Calculations with PBE (VASP) are used to find the strain along [001] under uniaxial stress that brings the transverse strain of Y3Si6N11 (P4bm) to 0.19 %, within 0.03 %. Calculations are available only at the following settings: -2, -1, +1 and +2 %.

The search starts at +2 %, giving −0.26 %. The current value is too low. Since a crystal that is stretched in one direction usually shrinks across it, the next run uses +1 % and gives −0.14 %. The linear estimate is −1.8 %. The nearest setting, −2 %, is calculated next and gives 0.29 %. Taking the last two results as linear gives about −1.3 % for the target. The nearest available setting is −1 %, with 0.14 %. The search terminates with no qualifying setting. Between the neighbouring settings −2 % and −1 % the result crosses the target of 0.19 %, but both values miss it by more than the tolerance. −1 % comes closest with 0.14 %, and linear interpolation locates the target at roughly −1.3 %.